For SiO2 (Cc), the pressure is varied until the mean nearest-neighbour distance lies within 0.0030 Å of 1.5370 Å. The mean nearest-neighbour distance at each setting is calculated with Vashishta in LAMMPS. Runs are available only at 0, 3, 6 and 9 GPa.

We begin at 6 GPa and obtain 1.5496 Å.

The result so far is too high. Since pressure usually brings the atoms closer together, the next run uses 9 GPa, which gives 1.5352 Å.

This meets the target of 1.5370 Å within the allowed deviation. No further runs are needed.